Which of 12 films that contain lanthanum has a density of states near the Fermi level of 1.85 states/eV per atom, within 0.05 states/eV per atom? The density of states near the Fermi level is calculated with PBE in VASP, one candidate at a time.

Earlier calculations give the mean nearest-neighbour distance of each candidate:

| candidate | crystal structure | film | mean nearest-neighbour distance (Å) |
|---|---|---|---|
| LaTe(001) | rock salt | 13.0 Å | 3.21 |
| LaMgHg2(110) | Heusler | 5.3 Å | 3.17 |
| La2Sb(100) | I4/mmm | 4.7 Å | 3.23 |
| LaRu2P2(101) | I4/mmm | 3.8 Å | 2.42 |
| LaPd2Si2(100) | I4/mmm | 8.6 Å | 2.58 |
| La2InCu2(101) | P4/mbm | 3.5 Å | 2.75 |
| La2ZnAu(110) | P4/mmm | 10.7 Å | 3.13 |
| LaY(10-10) | R-3m | 5.3 Å | 3.40 |
| LaHg(110) | CsCl type | 8.3 Å | 3.32 |
| LaMn2Ge2(101) | I4/mmm | 3.8 Å | 2.56 |
| LaSe(001) | rock salt | 18.3 Å | 2.99 |
| LaCuSbO(101) | P4/nmm | 7.6 Å | 2.39 |

For films that contain lanthanum, earlier results link a larger mean nearest-neighbour distance to a higher density of states near the Fermi level in most cases. Candidates are chosen with this in mind.

1. First, La2Sb(100) is calculated. Result: 1.92 states/eV per atom.
2. Too high. A crystal with a smaller mean nearest-neighbour distance is chosen, LaMgHg2(110) (3.17 Å), and gives 0.76 states/eV per atom.
3. Below target, so the next candidate is LaTe(001), with a larger mean nearest-neighbour distance of 3.21 Å. It gives 0.77 states/eV per atom.

After three runs, the search stops without a result. The target was 1.85 states/eV per atom. The results and the search rule place the mean nearest-neighbour distance of the wanted crystal between 3.21 Å and 3.23 Å, and none of the remaining candidates has a mean nearest-neighbour distance in this interval. The nearest value came from La2Sb(100), at 1.92 states/eV per atom.